Selecting from point defects in crystals that contain nitrogen by substitution energy

The task was to identify, among 10 point defects in crystals that contain nitrogen, a crystal with a substitution energy of 2.347 eV ± 0.100 eV. I calculated candidates one by one using PET-OMAD-S in UPET 0.3.1. Earlier calculations provide the change in volume per atom for all candidates. I list them here.

```
candidate   crystal structure                      defect  change in volume (%)
Cu3N                ReO3 type   P-doped, cell of 32 atoms                  0.17
TiNb3N4                  Imm2  Hf-doped, cell of 32 atoms                  1.31
Ti4CN                    Cmmm   W-doped, cell of 24 atoms                 −0.11
AlGa3In2N6                 Cm  Ge-doped, cell of 36 atoms                 −1.88
YSc2N3                  P-3m1  Ti-doped, cell of 36 atoms                 −2.41
Ti2CN                    R-3m  Hf-doped, cell of 28 atoms                  1.94
HfN                 rock salt  Pt-doped, cell of 32 atoms                  1.55
GaN               zinc blende   P-doped, cell of 54 atoms                  2.42
Ti2AlN               P6_3/mmc   S-doped, cell of 32 atoms                  3.20
Ti2GaN               P6_3/mmc  Al-doped, cell of 32 atoms                  0.22
```

To choose among the candidates, I rely on earlier results for point defects in crystals that contain nitrogen, which show that those with a larger change in volume per atom mostly have a higher substitution energy. I started with Ti-doped YSc2N3 and obtained −0.230 eV. Since the value falls short of the target, I took W-doped Ti4CN, whose change in volume per atom is larger at −0.11 %. The result was 0.720 eV. To bring the value up, I picked Hf-doped TiNb3N4, with a larger change in volume per atom (1.31 %), and got 0.229 eV. Against the rule of thumb, Hf-doped TiNb3N4 moved away from the target. Since the change in volume per atom does not decide everything, I carried on. Since the value falls short of the target, I took S-doped Ti2AlN, whose change in volume per atom is larger at 3.20 %. The result was 2.581 eV. A straight line through the last two results puts the target at a change in volume per atom of about 3.01 %. Of the remaining candidates, P-doped GaN comes nearest (2.42 %), and it gave 2.344 eV. This is the crystal the search was meant to find, and no further candidates need checking.